**The pressure required for a prescribed transverse speed of sound in BP (zinc blende)**

At which pressure does BP (zinc blende) attain a transverse speed of sound of 7.431 km/s within 0.005 km/s? I address this question with PBEsol in Quantum ESPRESSO. Calculations were feasible at 0, 5, 10 and 20 GPa and at no other setting.

The initial run at 10 GPa gives a value of 7.440 km/s. Since the result is too high and one run does not indicate the direction, I add a run at 5 GPa, which gives 7.417 km/s. No setting met the target. The target of 7.431 km/s lies between the results for 5 GPa and 10 GPa, which are neighbouring settings, but neither result is within the tolerance. The closest is 10 GPa, with 7.440 km/s. A linear interpolation between the two suggests the target would be reached at about 8.0 GPa.